Finding the strain along [11-20] under uniaxial stress that gives NaLi2H3 (P-3m1) the uniaxial stress we want

For NaLi2H3 (P-3m1), we look for the strain along [11-20] under uniaxial stress that brings the uniaxial stress to 1.3 GPa, within 0.1 GPa. Each run uses PBEsol in VASP. Here the calculations cover -2, -1, +1 and +2 % and no other settings.

The first run, at −2 %, gives −1.5 GPa. Right now we are too low. Here the physics helps: more stretching needs more tensile stress. That points us to −1 %, which gives −0.7 GPa. We're heading the right way and need to go further, so we run +2 % and get 1.3 GPa. That is within the tolerance, so we stop here after three runs.